This section determines the pressure that gives GeBi3SbTe7 (P3m1) a band gap of 0.189 eV, within 0.006 eV, from LDA (VWN) calculations in FLEUR MaX-R8.1. A preceding relaxation with rev-vdW-DF2 provides the crystal structures used here. The available settings are limited to 0, 1, 2 and 4 GPa.

Our starting point is 0 GPa, with a result of 0.306 eV. Since the first run starts from the edge of the range and gives too high a value, the search can only move one way. The run with 2 GPa follows and gives 0.223 eV. The last step went the right way but not far enough, so we continue to 4 GPa. This gives 0.189 eV. The result meets the target of 0.189 eV within the tolerance, so the search stops after three runs.